Matching a wanted band gap within crystals of space group I-4m2

To find which of 10 crystals of space group I-4m2 reaches a band gap of 2.089 eV within 0.070 eV, the candidates are calculated in turn with HSE06 in VASP. Before these calculations, the structures had been relaxed with a different method, PBEsol.

The following table gives the mean atomic mass of every candidate, which is known in advance.

```
candidate    mean atomic mass (u)
ZrHfSiGeO8                  41.54
GeBiSbSe4                  102.75
GaIn2P3                     65.38
Al5As3P2                    42.16
AlB2AsP2                    30.91
MgPb4Te3Se2                139.38
Al2GaSb2As                  73.69
In2BAs2P                    70.21
Al3P2N                      26.15
In5SbAs4                    99.55
```

Among crystals of space group I-4m2, a higher mean atomic mass has mostly gone with a smaller band gap in earlier results. This trend guides the choice of candidates.

For the first candidate, GeBiSbSe4, the calculation gives 0.000 eV. Since the value is too low, a candidate with a lower mean atomic mass is chosen next. This is GaIn2P3, whose mean atomic mass is 65.38 u, and its result is 1.702 eV. The result is below the target. The search therefore moves to a crystal with a lower mean atomic mass, Al5As3P2 (42.16 u), which gives 2.099 eV. With this result inside the tolerance, the crystal is identified, and the workflow stops after three runs.